# Dependence of the band gap of SrCa2Ti3O9 (Amm2) on strain along [100] under uniaxial stress

Calculations with GPAW at the GLLB-SC level are used to find the strain along [100] under uniaxial stress at which SrCa2Ti3O9 (Amm2) has a band gap of 4.419 eV ± 0.020 eV. Input structures: relaxed with PBEsol. The permitted settings are -4.5, -3, -1.5 and 0 %. No other values can be requested.

The search starts at 0 %, which gives 4.243 eV. The search started at an end of the setting range. That run gave a value below the target, so the remaining candidates all lie on one side of it. -3 % is next and gives 4.422 eV. The result matches 4.419 eV within the tolerance. The search ends after two runs.